For Ru6SiGe2 (P-6), we look for the biaxial strain in the (0001) plane that gives a mean nearest-neighbour distance of 2.394 Å within 0.002 Å, using PBEsol calculations in GPAW 26.7.0. Runs are possible only at -1, -0.5, 0, +0.5 and +1 %, and the search therefore stays within this set.

Starting at 0 %, we find 2.405 Å. So far the value is too high. We know that stretching a crystal usually moves its atoms apart. The next run therefore uses -1 % and returns 2.385 Å.

The last two runs define a line that meets the target at roughly -0.55 %. We take the nearest setting, -0.5 %, and get 2.395 Å. That meets the tolerance, so no further run is needed.